Calculations with PET-OMAD-S in UPET 0.3.1 were run for CdSe (wurtzite) to find the biaxial strain in the (11-20) plane giving a maximum zone-centre phonon frequency without LO shift of 185.8 cm⁻¹, within 0.6 cm⁻¹. The available settings were -1.6, -0.8, 0, +0.8 and +1.6 %, and no runs were made at other values.

We started at +1.6 %, which gave 176.8 cm⁻¹. The first result, obtained at the end of the available range, was too low. Only one direction was left to search, and 0 % was tried next. It gave 183.8 cm⁻¹. Drawing a straight line through the last two results gave about -0.46 % for the target. The run at -0.8 %, the nearest possible setting, gave 186.9 cm⁻¹. The results for -0.8 % and 0 % lay on opposite sides of 185.8 cm⁻¹, and these two settings are next to each other in the list, so no further setting was left to try. Neither result was within the tolerance. The closest was -0.8 %, giving 186.9 cm⁻¹, and a straight-line estimate between them came to about -0.52 %.